At which share of Br replaced by Cl does the lattice parameter c of CsPbBr3 (Pnma) come to 16.35 Å, within 0.03 Å? Calculations with PBEsol in VASP answer the question. The data set contains runs at 0, 8.3, 66.7, 91.7 and 100 % only.

The search begins at 8.3 %, which gives 16.61 Å. That is too high, and one run does not show which way to go, so a second run follows at 0 %. It gives 16.67 Å. Drawing a straight line through the last two results, we expect the target at about 44.3 %. The run at 66.7 %, the nearest option, yields 16.35 Å. The target, 16.35 Å, is reached within the tolerance, and the search stops.